The task is to find the biaxial strain in the (0001) plane at which GaIn3As4 (R3m) has a volume per atom of 26.45 Å³, to within 0.04 Å³. Each run uses LDA in VASP. Runs can only be done at -0.8, 0, +0.8 and +1.6 %. Nothing in between is available.

The search begins at 0 %, with a result of 26.15 Å³. We know that stretching a crystal usually gives it more volume. With the value so far too low, the next setting to try is +0.8 %. It gives 26.45 Å³. The target of 26.45 Å³ is met within the tolerance, and the search finishes after two runs.